One candidate at a time, MACE-MPA-0 calculations in MACE give the shear modulus of 14 crystals that contain potassium until one reaches 110.93 GPa, within 4.00 GPa. Candidates and their volume per atom, from earlier calculations:

| candidate | structure | volume per atom (Å³) |
|---|---|---|
| K2NbVO6 | Fm-3m | 12.4 |
| KLaSn2O6 | Fm-3m | 13.7 |
| KLaZrTiO6 | P2/m | 13.3 |
| KTaO3 | cubic perovskite | 13.1 |
| CsKSnCl6 | F-43m | 32.3 |
| K2La2BiSb | Imm2 | 36.3 |
| K2TaVO6 | P4/mmm | 12.4 |
| KZn4PO3 | P-6m2 | 16.4 |
| K2TaI6 | Fm-3m | 42.1 |
| KBa2Na3Sn2O8 | P1 | 16.8 |
| K2TiSb2S6 | P-3 | 26.7 |
| KLi2CuO2 | I4mm | 13.6 |
| K3IBr2 | P-3m1 | 40.6 |
| KCeTiO4 | P4/nmm | 14.5 |

Among crystals that contain potassium, those with a larger volume per atom mostly have a lower shear modulus, according to earlier results. The choice follows that.

The first candidate is KZn4PO3. Its shear modulus comes out as 26.55 GPa. Below target, so K2TaVO6 is chosen for its smaller volume per atom of 12.4 Å³. It yields 113.50 GPa. Done in two runs: this crystal is the one that was looked for.